We looked for the biaxial strain in the (0001) plane at which Al3Ga5Se8 (P3m1) has a minimum direct gap of 1.160 eV, to within 0.050 eV, using PBEsol+D3(BJ) in VASP 6.6.1. The crystal structures had been relaxed with r2SCAN+D3(BJ) before these calculations. Runs were only possible at -2, -1, 0, +1 and +2 %.

A first run was made at −2 % and gave 1.686 eV.

After the first run at the end of the range gave too high a value, the only settings left were on one side of it. We ran −1 % next. The result was 1.436 eV.

From a linear estimate through the last two runs, the target lay at about +0.1 %. We ran the nearest available setting, 0 %, and got 1.194 eV.

It lay within the tolerance, and the search stopped there.